This section records a search among 11 crystals of space group R32 for one with a minimum direct gap of 3.536 eV, within 0.100 eV. Each candidate was calculated in turn with LDA in VASP. All calculations start from structures that I relaxed earlier with PBEsol.

The table below gives the known mean atomic mass of every candidate.

| candidate | mean atomic mass (u) |
|---|---|
| ScInO3 | 42 |
| LaLuSc2O6 | 50 |
| CaZrAl2O6 | 28 |
| CdSnO3 | 56 |
| SrZrAl2O6 | 33 |
| LaLuIn2O6 | 64 |
| ZnSnO3 | 46 |
| LaAl2BiO6 | 50 |
| RbBe2BO3F2 | 22 |
| BaZrAl2O6 | 38 |
| MgSnO3 | 38 |

I relied on a trend seen in earlier results for crystals of space group R32: where the mean atomic mass is higher, the minimum direct gap mostly falls.

I started with CdSnO3, which gives 0.619 eV. The result lies below the target, so the next candidate was CaZrAl2O6, with a lower mean atomic mass of 28 u. Its result is 3.723 eV. The linear estimate from the last two results is a mean atomic mass of about 30 u. Among the remaining crystals, SrZrAl2O6 with 33 u is nearest, and its result is 3.574 eV. This crystal is the one I was looking for.